For InAuO2 (P6_3/mmc), the strain along [11-20] under uniaxial stress that gives a uniaxial stress of 1.286 GPa, within 0.300 GPa, is sought here with PBEsol in VASP. Calculations can be carried out only at the following settings: -2.4, -1.2, +1.2 and +2.4 %.

A first run at +2.4 % yields 2.758 GPa.

So far the result is too high, and more stretching needs more tensile stress. This points to +1.2 % as the next setting, which yields 1.422 GPa.

The search is complete, since this value is within the tolerance.